The task: find the strain along [001] under uniaxial stress that gives YNbO4 (P2_1/c) a volume per atom of 13.03 Å³, within 0.01 Å³. We use PET-OMAD-S in UPET 0.3.1. Only the settings -2.4, -1.2, 0, +1.2 and +2.4 % are available for a run, and the search stays within them.

We start at -2.4 % and obtain 12.87 Å³. So far the value is too low. We know that stretching a crystal usually gives it more volume. This points to 0 % as the next setting, and it yields 12.98 Å³.

From a straight line through the last two points, the target lies at about +1.1 %. The nearest setting, +1.2 %, gives 13.03 Å³. This lies within the tolerance, so the search stops after three runs.

We now gather the runs described so far into one table, keeping the order in which they are carried out.

| strain (%) | volume per atom (Å³) |
|---|---|
| -2.4 | 12.87 |
| 0 | 12.98 |
| 1.2 | 13.03 |